We look for a crystal with a volume per atom of 15.611 Å³, allowing 0.300 Å³. There are 12 candidates, all crystals that contain niobium. The calculations use rev-vdW-DF2 in CP2K 2026.2, one candidate at a time. The candidates and their known mean atomic mass are listed here.

| candidate | mean atomic mass (u) |
|---|---|
| NaNbO3 (P4/mbm) | 32.8 |
| NbSi3SnC3 (P3m1) | 41.5 |
| Ti2NbN3 (Immm) | 38.4 |
| NbAl (I4_1/amd) | 59.9 |
| NbAlTe2Se2 (P-6m2) | 88.8 |
| ZrNb2C3 (P-3m1) | 52.2 |
| TaNbWSi6 (Fmm2) | 69.6 |
| NbWAsP3 (Cm) | 74.1 |
| NbWMo2S8 (Pmm2) | 60.4 |
| NbWS4 (Cm) | 67.5 |
| NbAg (Pmma) | 100.4 |
| NbW2 (CdI2 type) | 153.5 |

Earlier results for crystals that contain niobium help here. In these, the volume per atom is mostly larger when the mean atomic mass is higher.

The first candidate is NbWMo2S8. Its volume per atom comes out as 18.370 Å³. Above the target. The next candidate, Ti2NbN3, has a lower mean atomic mass of 38.4 u. It gives 9.909 Å³. A linear estimate from the last two results gives a mean atomic mass of about 53.2 u. The closest remaining candidate is ZrNb2C3 (52.2 u). Its result is 11.852 Å³. Below the target. The next candidate, NbAl, has a higher mean atomic mass of 59.9 u. It gives 16.971 Å³. Step back over the results. The rule and the values so far bound the mean atomic mass from 52.2 u to 59.9 u. No untried candidate fits inside these bounds. Best value reached: 16.971 Å³, for NbAl. Runs made in total: four runs.